# Tuning the mean nearest-neighbour distance of MgGaInO4 (R3m) by biaxial strain in the (0001) plane

The aim is the biaxial strain in the (0001) plane at which MgGaInO4 (R3m) has a mean nearest-neighbour distance of 1.9895 Å, within 0.0002 Å. Runs with PBEsol in VASP 6.6.1 are used to find it. The available settings are limited to -1.6, -0.8, 0, +0.8 and +1.6 %.

Starting at 0 % gives a value of 1.9877 Å. So far the value was too low. The next setting, +0.8 %, lies on the side indicated by the fact that stretching a crystal usually moves its atoms apart. Its result was 1.9891 Å. Still short of the target after a step in the right direction, the search moves on to +1.6 %: 1.9902 Å. Settings +0.8 % and +1.6 % are next to each other and their results enclose the target of 1.9895 Å. Neither is close enough. The closer of the two is +0.8 %, at 1.9891 Å. On a straight line between them, the target lies near +1.09 %.